HfTi2Nb2N5 (R-3m): setting the uniaxial stress by strain along [11-20] under uniaxial stress

The aim is to find the strain along [11-20] under uniaxial stress at which the uniaxial stress of HfTi2Nb2N5 (R-3m) reaches 8.498 GPa, to within 1.000 GPa. Calculations with PBEsol in Quantum ESPRESSO are used for this. No settings other than -2.4, -1.2, +1.2 and +2.4 % are available for calculation.

At -1.2 %, the first result is -5.115 GPa. The value so far is too low. Since more stretching needs more tensile stress, the next setting is +2.4 %, which gives 8.640 GPa. This meets the target: 8.640 GPa at +2.4 %, after two runs.